## Searching crystals of space group P6_3/mmc that contain oxygen for a given volume per atom

The target is a volume per atom of 14.1 Å³, with a tolerance of 0.1 Å³, among 12 crystals of space group P6_3/mmc that contain oxygen. Each candidate is calculated separately with PBE+U in VASP 6.6.1. Every candidate has a known mean atomic mass, shown in the following table.

```
candidate    mean atomic mass (u)
Ba3VIr2O9                    66.1
BaSr3V2O9                    43.1
Ba3LuV2O9                    55.5
Mg2CrGaO5                    27.8
Ba3V2FeO9                    47.6
Ba3FeRu2O9                   54.3
Sr3Co2MoO9                   41.4
Ba3V2IrO9                    56.7
Zn2In2Co2O7                  45.4
InFeCo2O5                    40.9
Zn4InFeO7                    41.9
Sr3VCr2O9                    37.5
```

Among crystals of space group P6_3/mmc that contain oxygen, a higher mean atomic mass has mostly gone with a larger volume per atom in earlier results, so the next candidate is chosen accordingly.

First up is InFeCo2O5. Its volume per atom comes out at 12.4 Å³. That is too low, so the next pick has a higher mean atomic mass: Ba3LuV2O9, with 55.5 u. It gives 14.1 Å³. The value is acceptably close to 14.1 Å³, which makes this crystal the answer.